The task is to pick from 10 crystals of space group P1 the one whose transverse speed of sound is 2.45 km/s, to within 0.06 km/s. Each candidate in turn is calculated with MACE-MPA-0, using MACE.

The table below shows the mean nearest-neighbour distance of each candidate, as found in earlier calculations.

```
candidate      mean nearest-neighbour distance (Å)
Ta2SbAsO8                                    1.921
MgZnCdO3                                     2.022
Si2GeSnO8                                    1.700
AlGa6InO12                                   1.879
Ti3GeN4O2                                    1.836
GaBiSb2Se6                                   2.545
SiGe3N4O2                                    1.745
SiGe2SnO8                                    1.727
Cs4Na3LiSi2O8                                2.080
K4ZnCd3O6                                    2.275
```

A guide for crystals of space group P1: when the mean nearest-neighbour distance is larger, the transverse speed of sound is mostly lower. Earlier results show this.

Starting with GaBiSb2Se6, we obtain 1.07 km/s. The result falls short of the target, so a smaller mean nearest-neighbour distance is needed. MgZnCdO3 has 2.022 Å and gives 2.46 km/s. The target was 2.45 km/s, and this crystal meets it. We stop after two runs.